For Al3GaSb4 (P-43m), the biaxial strain in the (001) plane is sought at which the volume per atom equals 29.05 Å³ within 0.06 Å³. All runs use PBEsol in ABINIT 10.8.3. The data cover the settings -2, -1, 0, +1 and +2 % and no others.

Starting at -2 % yields 28.45 Å³. Given that stretching a crystal usually gives it more volume, and that the present result is too low, the search continues with 0 %. The value there is 29.06 Å³. That result meets the target of 29.05 Å³ within the tolerance, so no further runs are needed.